### Which strain along [100] under uniaxial stress brings the density of TiNb3Ru4 (Cmmm) to a set value

Using PBE in VASP 6.6.1, we calculate the density of TiNb3Ru4 (Cmmm) at several values of the strain along [100] under uniaxial stress until it reaches 9.69 g/cm³, within 0.01 g/cm³. Here the available settings are -2, -1, 0, +1 and +2 %, and results exist for no others.

A first calculation at 0 % yields 9.75 g/cm³.

The result up to now is too high. It is known that stretching a crystal usually lowers its density, so the setting should be changed in that sense, and we therefore try +1 %, obtaining 9.72 g/cm³.

A linear estimate based on the last two runs gives about +2.0 %. The nearest possible setting, +2 %, yields 9.69 g/cm³.

This is within the tolerance, so the search ends here after three runs.